### Tuning the volume per atom of Si6GeSn (R3m) by biaxial strain in the (0001) plane

At what biaxial strain in the (0001) plane does Si6GeSn (R3m) have a volume per atom of 22.9 Å³, to within 0.1 Å³? I find out with calculations in SevenNet, using SevenNet-0. Calculations can be done at 0, +1.2, +2.4 and +3.6 % and at no other settings.

Beginning with 0 %, I get 22.2 Å³. With the value too low at this point, I use the fact that stretching a crystal usually gives it more volume. Accordingly I run +1.2 % next, which gives 22.5 Å³. The linear estimate through the last two points is +2.8 %. Taking the nearest available setting, +2.4 %, I obtain 22.9 Å³. This is within the tolerance, so I stop here.